### Selecting a crystal from crystals of space group P-6m2 by its volume per atom

The task is to find, among 9 crystals of space group P-6m2, a crystal with a volume per atom of 13.16 Å³ to within 0.60 Å³. Each candidate is calculated in turn with PBE in VASP 6.6.1. For each candidate, the mean atomic mass is already available, as shown in the following table.

| candidate | mean atomic mass (u) |
|---|---|
| LiB2 | 9.52 |
| Zr | 91.22 |
| Ti2SnTe3 | 99.54 |
| LiBi2 | 141.63 |
| AlGaN | 36.90 |
| MnPt2 | 148.37 |
| K2TaO3 | 51.19 |
| Co2Ru | 72.98 |
| Zn | 65.38 |

Since earlier results for crystals of space group P-6m2 show a higher mean atomic mass mostly accompanying a larger volume per atom, the search among them relied on this tendency.

For the first candidate, Zr, the calculation gives 23.40 Å³. This is too high, so a crystal with a lower mean atomic mass comes next: LiB2, whose mean atomic mass is 9.52 u. It gives 7.82 Å³. A linear estimate from the last two results places the target near a mean atomic mass of 37.52 u, so we take AlGaN, the closest remaining candidate at 36.90 u, which yields 15.88 Å³. The guiding rule, applied to the results gathered so far, narrows the mean atomic mass of the wanted crystal to the range from 9.52 u to 36.90 u. None of the candidates left to try falls within it, so the screening stops short of its aim, the nearest value being the 15.88 Å³ found for AlGaN.